The search looks for the strain along [110] under uniaxial stress that brings the minimum direct gap of SiC (zinc blende) to 4.29 eV within 0.01 eV, using PBEsol calculations in VASP. Only the settings -2.4, -1.6, -0.8 and 0 % are available for runs.

A first run at 0 % yields 4.44 eV. The first run used an end of the available range and gave a value above the target. Only settings on one side remain, so -0.8 % is run next. It gives 4.37 eV. The linear estimate from the last two runs is about -1.71 %. The next run uses the nearest available setting, -1.6 %, and gives 4.29 eV. With this result inside the tolerance, the search for 4.29 eV is complete.